## Finding a crystal with a chosen band gap among crystals that contain manganese

The aim is to find which of 11 crystals that contain manganese has a band gap of 3.706 eV to within 0.200 eV. Candidates are taken one at a time and calculated with HSE06 in VASP. The crystal structures had been relaxed with PBE before these calculations.

The mean atomic mass is known beforehand for all candidates and is given in the following table.

| candidate | mean atomic mass (u) |
|---|---|
| MnCdTe2 (P4/mmm) | 105.6 |
| LiMnF3 (Pccn) | 23.8 |
| MnPtSb (half-Heusler) | 123.9 |
| BaMnO3 (P6_3/mmc) | 48.1 |
| MnWO4 (Cmmm) | 50.5 |
| Mn3S4 (Fd-3m) | 41.9 |
| ZrTiMn2O6 (R3) | 34.5 |
| K3Mn2Cl7 (I4/mmm) | 39.6 |
| Mn2Cd4Te3Se3 (Pm) | 98.3 |
| MnTe2 (Pa-3) | 103.4 |
| MnGa2Se4 (I-42m) | 72.9 |

In crystals that contain manganese, as earlier results show, the band gap mostly decreases as the mean atomic mass becomes higher. This served as our guide in the search.

1. The search begins with MnPtSb. Its band gap is 0.000 eV.
2. Since the value is too low, the next choice is MnWO4, with a lower mean atomic mass of 50.5 u. Its result is 0.000 eV.
3. Too low, so we move to a lower mean atomic mass. The candidate LiMnF3 has 23.8 u and gives 4.900 eV.
4. The next candidate is chosen with a straight line through the last two results, which meets the target at a mean atomic mass of about 30.3 u. This is closest to ZrTiMn2O6 (34.5 u), which gives 3.607 eV.

That matches the target of 3.706 eV, and the search stops after four runs.